A worked example: the volume per atom of Rh (fcc) as a function of the biaxial strain in the (110) plane

Suppose we need the volume per atom of Rh (fcc) to be 13.05 Å³, to within 0.04 Å³. At which biaxial strain in the (110) plane does that happen? Calculations with AM05 in VASP 6.6.1 can tell us. You cannot pick any value you like here. Runs are possible at -2, -1, 0, +1 and +2 %, and at no other settings.

Our first try is at 0 %, and it gives 13.41 Å³. So far the value is too high. Since stretching a crystal usually gives it more volume, the next setting should lie on the side this points to, so we try -1 %. It gives 13.22 Å³. Next, we draw a straight line through the last two points. It meets the target near -1.9 %, so we run at -2 %, the closest setting, and get 13.05 Å³. That is within the tolerance of the target, so the search is finished.